Among 9 crystals that contain beryllium, we calculate the effective electron mass of one candidate at a time with LDA in Quantum ESPRESSO 7.5, looking for one within 0.020 mₑ of 0.220 mₑ. The minimum direct gap of every candidate is known from previous calculations. Here they are:

| candidate | minimum direct gap (eV) |
|---|---|
| Be3HgSe2S2 (Pmm2) | 1.48 |
| BeGaAgS3 (P-1) | 1.93 |
| BeCdNCl (P3m1) | 0.50 |
| BeSe (zinc blende) | 4.42 |
| BeCd2Te2Se (P3m1) | 0.50 |
| CaBe3O8 (R-3) | 2.15 |
| BeO (wurtzite) | 8.07 |
| Be3CdSe3S (R3m) | 2.48 |
| BeHgS2 (R3m) | 0.76 |

Past results for crystals that contain beryllium point the way, since a larger minimum direct gap in these crystals has mostly come with a larger effective electron mass.

We start with BeSe, which comes out at 0.335 mₑ. That is too high, so the next pick has a smaller minimum direct gap: Be3CdSe3S, at 2.48 eV. It gives 0.734 mₑ. So Be3CdSe3S went the wrong way. The rule of thumb does not always hold, and the minimum direct gap is only part of the picture. Since the value lies above the target, the search picks BeCdNCl, whose minimum direct gap of 0.50 eV is smaller. It gives 0.215 mₑ. With this result, the search is over: this is the crystal we wanted, found after three runs.